For GaSe (R3m), the aim is a minimum direct gap of 0.9 eV, within 0.1 eV. The question is what number of layers gets there, and LDA calculations in VASP 6.6.1 answer it. These values rest on structures that had already been relaxed with a different method, PBE+D3(BJ). Not every setting is open to calculation. Runs can be carried out at 1, 2, 3 and 4 layers only.

Starting at 2 layers, the calculation gives 1.4 eV. With the value too high and no direction yet known, the next calculation goes to 3 layers. It returns 1.1 eV. Heading the right way but not yet there, the next calculation goes on to 4 layers. It returns 0.9 eV. With that, the target of 0.9 eV is met within the tolerance after three runs.

For reference, the following table collects each run from the account above, in the order it was done.

```json
[
  {"layers": 2, "minimum direct gap (eV)": 1.4},
  {"layers": 3, "minimum direct gap (eV)": 1.1},
  {"layers": 4, "minimum direct gap (eV)": 0.9}
]
```